**Setting the pressure to reach a chosen volume per atom in Mo3O (P-31c)**

The task is to set the pressure so that the volume per atom of Mo3O (P-31c) is 12.91 Å³, give or take 0.01 Å³. We use PBEsol calculations in VASP. The runs are limited to 0, 1.5, 3 and 4.5 GPa.

We start at 0 GPa. The result is 13.08 Å³. The result was too high, so the setting had to change. From physics, pressure lowers the volume per atom. This points to 3 GPa, which gave 12.94 Å³. We moved in the right direction but did not reach the target. So we continue to 4.5 GPa. The result is 12.87 Å³. Between 3 GPa and 4.5 GPa there is no other setting. The target of 12.91 Å³ lies between their results, but neither is within the tolerance. The closest is 3 GPa, with 12.94 Å³. A linear estimate gives about 3.6 GPa.

All the runs described above are listed here in order.

```
pressure (GPa)  volume per atom (Å³)
0                              13.08
3                              12.94
4.5                            12.87
```